# Screening of crystals of space group P3m1 with respect to transverse speed of sound

For a set of 12 crystals of space group P3m1, a candidate with a transverse speed of sound of 4.233 km/s, within 0.100 km/s, was sought. The calculations were performed with Quantum ESPRESSO 7.5 and PBEsol, one candidate at a time. Values of the mean nearest-neighbour distance are available from earlier calculations for all candidates and are collected in the following table.

```json
[
  {"candidate": "CsRbTiF6", "mean nearest-neighbour distance (Å)": 2.1383},
  {"candidate": "InB2AsP2", "mean nearest-neighbour distance (Å)": 2.0937},
  {"candidate": "Cd2HgS3", "mean nearest-neighbour distance (Å)": 2.5305},
  {"candidate": "Zn2TeS", "mean nearest-neighbour distance (Å)": 2.3992},
  {"candidate": "B3BiAs2", "mean nearest-neighbour distance (Å)": 2.0971},
  {"candidate": "MgBeO2", "mean nearest-neighbour distance (Å)": 1.7145},
  {"candidate": "Al3SbAsP", "mean nearest-neighbour distance (Å)": 2.4475},
  {"candidate": "AlIn2As3", "mean nearest-neighbour distance (Å)": 2.5408},
  {"candidate": "Mg3TeSeS", "mean nearest-neighbour distance (Å)": 2.5448},
  {"candidate": "Hg2TeS", "mean nearest-neighbour distance (Å)": 2.6160},
  {"candidate": "AlGaPN", "mean nearest-neighbour distance (Å)": 2.0585},
  {"candidate": "Si3Ge", "mean nearest-neighbour distance (Å)": 2.3658}
]
```

Among crystals of space group P3m1, a larger mean nearest-neighbour distance has been found in earlier results to go mostly with a lower transverse speed of sound, and the selection was guided accordingly.

1. Initially, Mg3TeSeS was calculated, and its transverse speed of sound was found to be 2.127 km/s.
2. Since the value fell short of the target, InB2AsP2, with a smaller mean nearest-neighbour distance of 2.0937 Å, was calculated next, yielding 3.014 km/s.
3. As the value was too low, MgBeO2 was taken next because of its smaller mean nearest-neighbour distance of 1.7145 Å. A value of 4.293 km/s was obtained.

With this value, the crystal sought was found, and no further candidates were examined.